### Searching among crystals of space group Pmm2 that contain sulfur for a chosen Young's modulus

Which of 9 crystals of space group Pmm2 that contain sulfur reaches a Young's modulus of 48.14 GPa, within 2.00 GPa? To answer this, I computed the Young's modulus of one candidate at a time with PET-MAD-S 1.6 in UPET 0.3.1. Table 1 lists the volume per atom of each candidate, taken from earlier calculations.

\begin{tabular}{lr}
\hline
candidate & volume per atom (Å³) \\
\hline
SrZr2PbS6 & 25.81 \\
ScCuSeS & 22.42 \\
Mg3CdTe3S & 30.88 \\
AlCuSeS & 19.86 \\
Zn3CdTeSe2S & 24.72 \\
GaCuSeS & 20.17 \\
TlCuSeS & 23.88 \\
Zn4TeSe2S & 23.23 \\
BeCdSeS & 20.77 \\
\hline
\end{tabular}

I chose candidates using a trend seen in earlier results for crystals of space group Pmm2 that contain sulfur: those with a larger volume per atom mostly have a lower Young's modulus.

My first calculation was for BeCdSeS, giving 79.90 GPa. Since the result is above the target, the next candidate was SrZr2PbS6, with a larger volume per atom of 25.81 Å³. This gave 50.61 GPa. With the result too high, I selected Mg3CdTe3S, which has a larger volume per atom of 30.88 Å³. It yielded 39.16 GPa. The search did not yield a crystal with the target value of 48.14 GPa. From the trend in my results and the rule I followed, the volume per atom of such a crystal should lie between 25.81 Å³ and 30.88 Å³, but no candidate that I have not yet computed falls there. The closest was SrZr2PbS6, with 50.61 GPa.